Looking for the biaxial strain in the (001) plane that gives NbVRu2N4 (Cm) a volume per atom of 9.66 Å³ (within 0.02 Å³). Using PET-OMAD-S in UPET 0.3.1. Settings are limited to -1.2, 0, +1.2 and +2.4 %. Other values cannot be run.

Initial setting 0 %. Got 9.72 Å³. Value too high at this point. Stretching a crystal usually gives it more volume, so we try -1.2 % next. The run gives 9.62 Å³. -1.2 % and 0 % are neighbours, and the target of 9.66 Å³ falls between their results. Neither is close enough. The search ends without a match. Best is -1.2 %, at 9.62 Å³. Linear interpolation gives about -0.7 % for the target.